The task is to find, among 10 crystals of space group P1, one with a band gap of 5.2 eV, give or take 0.2 eV. Each candidate is calculated in turn with PBE0@PBE in GPAW. A separate method, PBE, was used to relax the structures first. The mean atomic mass of each candidate is known in advance, as the table shows:

```
candidate,mean atomic mass (u)
CdSiGeSnO7,40
Si3GeN4O2,24
Zr3HfO8,48
Al3In5O12,42
Zr3HfS8,59
SiGe3N4O2,33
AlGa2In3N6,50
MgSiGeSnN4,37
Mg3Si2Ge2SnN8,32
Al3Ga5O12,31
```

The choice of candidates draws on a trend seen in crystals of space group P1. There, a higher mean atomic mass mostly goes with a smaller band gap. The first candidate is CdSiGeSnO7. Its band gap comes out at 4.6 eV. That is too low, so the next candidate should have a lower mean atomic mass. The choice is MgSiGeSnN4, whose mean atomic mass is 37 u. It gives 3.1 eV. Against expectation, the result for MgSiGeSnN4 drifts away from the target. So the mean atomic mass is only part of the picture. The search carries on. To bring the value up, the next choice has a lower mean atomic mass: Si3GeN4O2, at 24 u, giving 6.4 eV. By a linear estimate, the target sits at a mean atomic mass of about 29 u. The best match left is Al3Ga5O12, whose mean atomic mass is 31 u. The calculation gives 5.3 eV. It lies within the tolerance, so this is the crystal that was sought. The search took four runs.